Finding the biaxial strain in the (010) plane for a target volume per atom in ZrSnO4 (Cmmm)

Target: a volume per atom of 12.07 Å³ ± 0.03 Å³ for ZrSnO4 (Cmmm), by adjusting the biaxial strain in the (010) plane. Calculations: PBEsol, Quantum ESPRESSO. The calculations can be run at -3, -2, -1 and 0 % and at no other settings.

A first run at 0 % yields 12.50 Å³.

The value so far is too high. Since stretching a crystal usually gives it more volume, the next setting is -1 %, which gives 12.29 Å³.

From a linear estimate the target lies at about -2.0 %. Running at the nearest setting, -2 %, yields 12.08 Å³.

This matches the target of 12.07 Å³ within tolerance. The search stops after three runs.